Which share of Ge replaced by Si gives Ge2SnN4 (Pm) a shear modulus of 75 GPa, within 1 GPa? Runs with PET-MAD-S 1.6 in UPET are carried out until this is settled. Each run must use one of the following settings: 0, 25, 50, 75 and 100 %.

Starting at 25 %, the value comes out as 62 GPa. The result falls short of the target. With only one run, the direction is not yet known, so 0 % is tried next, giving 58 GPa. The last step went in the wrong direction, so the next run is made on the other side, at 50 %. It gives 67 GPa. According to a straight line through the last two points, the target lies at roughly 94 %. At 100 %, the nearest available setting, the value is 80 GPa. From the last two runs, a linear estimate gives about 81 %. The next run is made at 75 %, the setting closest to it, with the result 75 GPa. The target of 75 GPa is reached at 75 %, with 75 GPa, after five runs in total.